## Finding the share of Fe replaced by Al that gives FeNi (P4mm) a chosen distance to the site's neighbours

Our task is to find the share of Fe replaced by Al at which FeNi (P4mm) has a distance to the site's neighbours of 2.687 Å, within 0.009 Å. Calculations with EAM, run in LAMMPS, will answer it. We can carry out runs at 0, 6.25, 12.5 and 25 % and at no other settings.

Starting at 12.5 %, we find 2.601 Å. Too low, then. One point says nothing about direction, so we add a run at 25 % and obtain 2.688 Å. This meets the tolerance, and no further runs are needed. An exact value of 2.687 Å would lie, by interpolation, at about 24.86 %.